**Biaxial strain in the (100) plane as a means of setting the mean nearest-neighbour distance of CePtSi2 (Cmcm)**

This section determines the biaxial strain in the (100) plane at which CePtSi2 (Cmcm) attains a mean nearest-neighbour distance of 2.5875 Å, within 0.0010 Å, using PBE calculations carried out in GPAW. Calculations are available at -1, -0.5, 0, +0.5 and +1 % and at no other settings.

A first calculation is made at 0 % and returns 2.6017 Å. The value so far is too high. Since stretching a crystal usually moves its atoms apart, the next setting is -0.5 %, which gives 2.5945 Å. Drawing a straight line through the two latest points, one expects the target at roughly -0.99 %. At -1 %, the nearest setting available, the calculation gives 2.5870 Å. Here the result agrees with the target of 2.5875 Å to within the tolerance, and the search closes after three runs.